This search concerns FeRh (CsCl type): which thickness of a film with (110) faces brings its surface energy to 1.890 J/m², within 0.001 J/m²? Each run is a calculation with MACE-MPA-0 in MACE 0.3.16. The available settings are limited to 4.3, 8.5, 12.8 and 17 Å, and no runs can be made at other values.

The initial run at 12.8 Å gives a value of 1.888 J/m².

The value is too low, but a single run does not indicate the direction. A second run at 17 Å gives 1.890 J/m².

The target is 1.890 J/m², and this result falls within the tolerance. The search ends after two runs.